**Search over biaxial strain in the (100) plane for the target strain normal to the plane of SiGe2Sn3N8 (Pm)**

The question is which biaxial strain in the (100) plane gives SiGe2Sn3N8 (Pm) a strain normal to the plane of 0.719 %, within 0.100 %. It was answered by calculations with r2SCAN in VASP. Bear in mind that we can only look at -1.5, -0.75, +0.75 and +1.5 %, since those are the settings for which runs can be done here.

The first run, at +1.5 %, gives -1.415 %. The value so far is too low. Since a crystal that is stretched in a plane usually gets thinner across it, the next setting to try is -0.75 %, which gives 0.658 %. That meets the target within the tolerance, which ends the search after two runs.